Required biaxial strain in the (0001) plane for a target volume per atom in NbWTe4 (P-6m2)

This memo tracks a search on NbWTe4 (P-6m2). The biaxial strain in the (0001) plane is varied until the volume per atom is 25.59 Å³ within 0.05 Å³. All runs use rev-vdW-DF2 in Quantum ESPRESSO. We can run at -3, -2, -1 and 0 % and at no other setting.

First run, at 0 %: 26.25 Å³.

The value so far is too high. Since stretching a crystal usually gives it more volume, the next setting is -2 %. It gives 25.57 Å³. The result is close enough to 25.59 Å³. The search ends here, after two runs.